Finding the biaxial strain in the (11-20) plane that gave WMoN2 (P-3m1) a set density

Aim of this series: the biaxial strain in the (11-20) plane giving WMoN2 (P-3m1) a density of 12.327 g/cm³ within 0.030 g/cm³, found from runs with PBE in VASP 6.6.1. We could run the calculations at 0, +1, +2 and +3 %, and at no other settings.

Run 1 was made at 0 % and gave 12.570 g/cm³.
Result too high. Because stretching a crystal usually lowers its density, the search moved to +1 %, which returned 12.414 g/cm³.
Fitting a straight line to the last two runs gave about +1.6 %. The closest setting on hand, +2 %, was run next and gave 12.255 g/cm³.
Neither +1 % nor +2 % gave a result within the tolerance, although the target of 12.327 g/cm³ fell between them and no setting lay between the two. The nearest result was 12.255 g/cm³, from +2 %. Interpolating linearly between them gave an estimate of about +1.5 %.